Target density: candidates among crystals of space group I-42d

Which of 12 crystals of space group I-42d has a density of 3.5 g/cm³, within 0.1 g/cm³? We calculate the density one candidate at a time with PET-OMat-S in UPET 0.3.1.

The known mean atomic mass of all candidates is listed in the following table.

```
candidate  mean atomic mass (u)
NaInS2                       50
CdSiAs2                      73
ZnSnSb2                     107
AlCuS2                       39
MgPbP2                       73
Lu2GeTe                     138
BeGeAs2                      58
KGaTe2                       91
ZnSiSb2                      84
CdPbP2                       95
GaCuTe2                      97
Mg2TeSe                      64
```

The choice is guided by earlier results for crystals of space group I-42d: where the mean atomic mass is higher, the density is mostly higher as well. First, Lu2GeTe: the result is 6.3 g/cm³. To bring the value down, the next candidate has a lower mean atomic mass. This is Mg2TeSe at 64 u, giving 3.5 g/cm³. The result is close enough to 3.5 g/cm³, and this crystal completes the search.